### Identifying, among crystals of space group P3m1 that contain phosphorus, a crystal with a specified lattice parameter a

Which of 11 crystals of space group P3m1 that contain phosphorus has a lattice parameter a of 3.88 Å, to within 0.04 Å? To answer this, the lattice parameter a is calculated with LAK in VASP for one candidate at a time.

The following table lists the candidates together with their known mean atomic mass.

```
candidate  mean atomic mass (u)
Al3SbAsP                  51.43
InBSbP                    69.59
AlB2PN2                   17.93
CaMg2BiP                  65.73
AlGaPN                    35.42
AlBSbP                    47.63
GaIn2AsP2                 72.71
GaBPN                     31.38
AlInAsP                   61.92
AlGa5P6                   46.79
InB2PN2                   32.57
```

In earlier results for crystals of space group P3m1 that contain phosphorus, the mean atomic mass and the lattice parameter a mostly rise together, those with a higher mean atomic mass having a larger lattice parameter a. This serves as a guide to the choice.

The first calculation, for Al3SbAsP, gives a lattice parameter a of 4.12 Å.

Since the value exceeds the target, the next candidate should have a lower mean atomic mass. The choice falls on AlGa5P6 (46.79 u), which gives 3.90 Å.

This crystal is therefore the one sought, and the search ends.